### ScAlO3 (Pnma): static permittivity against biaxial strain in the (001) plane

The static permittivity of ScAlO3 (Pnma) should come to 20.50, within 0.03. Runs with PBE in Quantum ESPRESSO search for the biaxial strain in the (001) plane that gives it. Settings are limited to -2.4, -1.2, 0, +1.2 and +2.4 %.

The first run, at +2.4 %, gives 22.04. Because the first run already sits at the end of the available range and its result is too high, the search continues on the one remaining side with +1.2 %, which yields 21.26. Drawing a straight line through the last two results puts the target near 0.0 %. The closest available setting is 0 %, which gives 20.77. From the last two runs, a straight line points to about -0.7 %. Running at the nearest setting, -1.2 %, gives 20.52. The target, 20.50, is reached within tolerance, so the search ends here after four runs.